The goal is a mean nearest-neighbour distance of 1.648 Å, within 0.030 Å, for Sn (diamond). The setting to adjust is the share of Sn replaced by C, and each run uses r2SCAN-L in VASP. For this exercise, the available settings are limited to 0, 12.5, 50, 87.5 and 100 %.

The first run, at 87.5 %, gives 1.719 Å. At this point the result is too high, but one run cannot show the direction. A second run at 12.5 % yields 2.516 Å. A straight line through the last two runs reaches the target at about 94 %. The nearest available setting is 100 %, which gives 1.546 Å. In the end, neither 87.5 % nor 100 % gives a result within the tolerance, although 1.648 Å lies between their results and the two settings are neighbours. The closer one is 87.5 %, at 1.719 Å. A straight line through both results hits the target near 93 %.

For reference, here are the runs just described, listed in the order in which they were done.

```
share replaced (%),mean nearest-neighbour distance (Å)
87.5,1.719
12.5,2.516
100,1.546
```